## Finding the strain along [100] under uniaxial stress that gives WMoSi4 (C2/m) the wanted volume per atom

For WMoSi4 (C2/m), which strain along [100] under uniaxial stress gives a volume per atom of 13.551 Å³ within 0.020 Å³? Calculations with PET-OMat-S in UPET answer this. The run grid is fixed at -2, -1, 0, +1 and +2 %. Points between these settings cannot be run.

First run, at +1 %: 13.707 Å³.

The value so far is too high. Since stretching a crystal usually gives it more volume, the next setting is −1 %. It gives 13.547 Å³. This is within the tolerance. The search ends after two runs.